Using UPET with PET-OMat-S, we calculate the Debye temperature of 12 crystals of space group Pmma one at a time until one comes within 10.00 K of 393.17 K.

Each candidate's volume per atom has been calculated before, and the values are gathered here.

```
candidate    volume per atom (Å³)
Si4GeSn                    23.176
RuW                        15.012
Ni3AuSn4                   18.922
Pt2SiGe                    15.753
FeNi2Pt                    12.425
TiCo4Mo                    12.102
NbVW2Si4Ge4                14.654
IrW                        15.190
FeCoB2                      7.862
ZrPtSi2                    16.626
TaNbCN                     11.037
SrGaSi                     24.123
```

Looking at earlier results for crystals of space group Pmma, a larger volume per atom usually comes with a lower Debye temperature. The search makes use of this.

First up is SrGaSi, which gives 321.30 K. That is too low, so we turn to a crystal with a smaller volume per atom: Ni3AuSn4, whose volume per atom is 18.922 Å³. It gives 234.95 K. Contrary to expectation, Ni3AuSn4 takes us further from the target. The volume per atom is evidently not the whole story, and the search continues. Since the result is below the target, the next candidate should have a smaller volume per atom. We pick FeNi2Pt (12.425 Å³), which gives 392.84 K. It therefore matches the target of 393.17 K, and the search is complete.